Worked example: finding the biaxial strain in the (001) plane at which ScInN2 (C2/m) reaches a chosen mean nearest-neighbour distance

The task: find the biaxial strain in the (001) plane at which ScInN2 (C2/m) has a mean nearest-neighbour distance of 2.237 Å, give or take 0.001 Å. Each trial is an LDA calculation run in VASP 6.6.1. For this exercise, a calculation can be done at 0, +0.75, +1.5 and +2.25 %, but not in between or beyond these values.

We start at 0 %. The result is 2.229 Å.

The value so far is too low. Since stretching a crystal usually moves its atoms apart, the next setting should be +0.75 %. It gives 2.237 Å. We are within the tolerance now, and the search stops.